### Search over biaxial strain in the (11-20) plane for a target density of HgTe (wurtzite)

Target: density of HgTe (wurtzite) equal to 7.901 g/cm³, within 0.010 g/cm³. The biaxial strain in the (11-20) plane needed is found from PET-MAD-S 1.6+D3(BJ) calculations in UPET 0.3.1. Only the settings -1.5, -0.75, 0, +0.75 and +1.5 % are available for calculation.

Starting at 0 %, a value of 7.802 g/cm³ is found. The value so far is too low. Since stretching a crystal usually lowers its density, the next setting was taken on the side this indicates: −1.5 %, which gave 7.904 g/cm³. The result lies within the tolerance of the target, so the search was ended after two runs.